## Thickness of a hydrogen-capped film with (110) faces required for a target ionisation energy of SiGe (zinc blende)

At which thickness of a hydrogen-capped film with (110) faces does the ionisation energy of SiGe (zinc blende) reach 4.82 eV, within 0.01 eV? Calculations with PBE in CP2K 2026.2 answer this. The choice of setting is restricted to 6, 7.9, 9.9 and 11.9 Å.

A first run at 11.9 Å yields 4.58 eV. With the first run at an extreme setting giving too low a value, the search can continue on one side only. It continues with 7.9 Å, which gives 4.69 eV. The change went the right way but not far enough. At 6 Å, further on, the result is 4.82 eV. The target 4.82 eV is met within the tolerance, which ends the search after three runs.